Which of the crystals that contain tungsten comes closest to a target density of states near the Fermi level

The question is which of 12 crystals that contain tungsten has a density of states near the Fermi level of 0.643 states/eV per atom, within 0.020 states/eV per atom. The density of states near the Fermi level is calculated with LDA in SIESTA, one candidate at a time. Already known for every crystal is the mean atomic mass, given in the table below.

| candidate | structure | mean atomic mass (u) |
|---|---|---|
| WSi2 | I4/mmm | 80 |
| ZrTiW2Si4 | Pmm2 | 77 |
| TaWMoSi6 | Cm | 70 |
| TiWSi | Cmcm | 87 |
| W2SnS6 | P3m1 | 75 |
| Co3Pt2W5 | P4/mmm | 149 |
| NbWTeS3 | P3m1 | 83 |
| Pt3W | I4/mmm | 192 |
| TaW3 | Pm-3n | 183 |
| HfW2 | cubic Laves | 182 |
| V3W5 | Im-3m | 134 |
| Al5RuW2 | P4/mmm | 75 |

To pick the next candidate, it helps that earlier results for crystals that contain tungsten show the density of states near the Fermi level mostly rising with the mean atomic mass: a higher mean atomic mass tends to mean a higher density of states near the Fermi level.

The first candidate is HfW2, and its density of states near the Fermi level comes out as 0.436 states/eV per atom. With the last result too low, Pt3W follows (mean atomic mass 192 u, which is higher), and it gives 0.675 states/eV per atom. From a linear estimate, the target should be near a mean atomic mass of 191 u. Among the remaining crystals, TaW3 (183 u) is closest and gives 0.653 states/eV per atom. It falls within the tolerance, so the crystal has been found.